This report covers a search among 11 crystals that contain carbon for a density of 2.35 g/cm³ within 0.20 g/cm³. Each candidate is calculated separately with PBE in VASP. Candidates and their known mean atomic masses:

| candidate | mean atomic mass (u) |
|---|---|
| Zr4Al2C (I4/mmm) | 62 |
| ZrC (Cmcm) | 52 |
| SnC2 (P6_3/mmc) | 48 |
| Al3C (P6/mmm) | 23 |
| CdC6 (Pm-3m) | 26 |
| MgC2 (rutile) | 16 |
| Zn3C (Cu3Au type) | 52 |
| RuC5 (P6/mmm) | 27 |
| TiC3 (P4/mmm) | 21 |
| ZnAlC2N2 (P6/mmm) | 24 |
| Zr2Si2C (Pm) | 50 |

The choice of candidates follows a trend seen earlier for crystals that contain carbon. Where the mean atomic mass is higher, the density is mostly higher as well.

1. The search begins with ZnAlC2N2, for which the result is 2.93 g/cm³.
2. The value exceeds the target. Next is MgC2, which has a lower mean atomic mass (16 u). Result: 2.06 g/cm³.
3. By a linear estimate the target corresponds to a mean atomic mass of about 19 u. The nearest remaining candidate, TiC3 (21 u), gives 2.09 g/cm³.
4. The value falls short of the target. Next is Al3C, which has a higher mean atomic mass (23 u). Result: 2.39 g/cm³.

This is the crystal that was looked for, and the search ends.